The task: find the biaxial strain in the (100) plane at which SiSnC2 (P-4m2) has a volume per atom of 12.690 Å³, give or take 0.020 Å³. Each trial is an LDA calculation run in GPAW 26.7.0. Only the settings -1, -0.5, 0, +0.5 and +1 % are open to us, so we work with these.

At 0 %, the first calculation gives 12.597 Å³. The current value is too low, and stretching a crystal usually gives it more volume. Both together point to +1 % as the next setting. Running it gives 12.800 Å³. Using a linear estimate through the last two points gives about +0.46 %. The nearest setting is +0.5 %, and there the value is 12.698 Å³. That is close enough to the target of 12.690 Å³, and we can stop.